We look for a crystal with a density of states near the Fermi level of 0.270 states/eV per atom, allowing 0.020 states/eV per atom, among 10 crystals of space group P6/mmm that contain platinum. One candidate at a time is calculated with r2SCAN in GPAW.

The table below lists the volume per atom of each candidate, taken from earlier calculations.

```
candidate  volume per atom (Å³)
NaPt3C                     14.7
PtGe2                      16.9
NaPt3B                     14.8
Li2Pt                      13.5
LaGa2Pt3                   18.4
BaPt5                      19.6
LuPt5                      17.9
LaCu3Pt2                   17.0
NaAlPt3                    17.2
LaPt3B                     17.6
```

Earlier data on crystals of space group P6/mmm that contain platinum show a tendency that helps here. Those with a larger volume per atom mostly also have a higher density of states near the Fermi level, and the next candidate is chosen accordingly.

The first calculation, for Li2Pt, gives a density of states near the Fermi level of 0.217 states/eV per atom.

Because this is too low, we try NaPt3B, which has a larger volume per atom (14.8 Å³), and obtain 0.283 states/eV per atom.

This is close enough to 0.270 states/eV per atom, so this crystal is the answer to the search.